Among 10 crystals of the CsCl type, the one with a melting point of 2542.67 K, within 50.00 K, was sought by calculating one candidate after another with PBEsol in VASP. Melting points come from a machine-learned potential, with a correction to PBEsol.

For each candidate, the Debye temperature is already known from previous calculations and is shown below.

```
candidate,elastic Debye temperature (K)
LaHg,143.4
ZrRu,389.8
CaHg,194.8
YCu,299.4
ScPt,255.7
CaPd,230.6
ZrOs,364.4
CaCd,232.6
AlRu,531.5
MgAu,228.2
```

Among crystals of the CsCl type, a higher Debye temperature has mostly gone along with a higher melting point in earlier results, which served as a guide in this search.

For ScPt, the first candidate, the calculated melting point is 2160.69 K. Since the result lies below the target, the next candidate has a higher Debye temperature. It is ZrOs, at 364.4 K, and it gives 2201.91 K. Being too low, the result leads to ZrRu, a candidate with a higher Debye temperature of 389.8 K. Its calculation gives 2290.24 K. To raise the value, the search moves to a higher Debye temperature and takes AlRu (531.5 K), which gives 2541.40 K. This crystal meets the target within the tolerance and ends the search.